At what pressure does the lattice parameter a of Ca3H2I4 (I4/mmm) come to 8.55 Å, within 0.03 Å? Calculations with rVV10 in Quantum ESPRESSO will settle this. The calculations are limited to a fixed set of settings, namely 0, 1.5, 3 and 6 GPa, and no values in between are available.

Starting at 0 GPa, we find 8.98 Å. The value so far is too high. Since pressure usually shortens the lattice parameters, the next setting should lie on the side this indicates, and so we take 1.5 GPa, which gives 8.73 Å. A linear estimate from the last two runs puts the target at roughly 2.6 GPa. The nearest setting is 3 GPa, which gives 8.56 Å. The result is close enough to the target of 8.55 Å, and no further runs are needed.